At which share of Si replaced by Sn does the volume per atom of SiGe (wurtzite) reach 23.4 Å³, within 0.4 Å³? Calculations with PBEsol in the unnamed code are used to find out. Only the settings 0, 33.3, 50, 83.3 and 100 % can be computed.

The first run, at 100 %, gives 28.5 Å³.

A value too high at the extreme setting leaves settings on one side only. Of these, 83.3 % comes next. Its result is 27.1 Å³.

By a linear estimate from the two most recent runs, the target lies at about 39 %. At 33.3 %, the nearest available setting, the result is 23.3 Å³.

The search ends here, after three runs. The result is within the tolerance.

All runs are collected in the following table, in chronological order.

```
share replaced (%),volume per atom (Å³)
100,28.5
83.3,27.1
33.3,23.3
```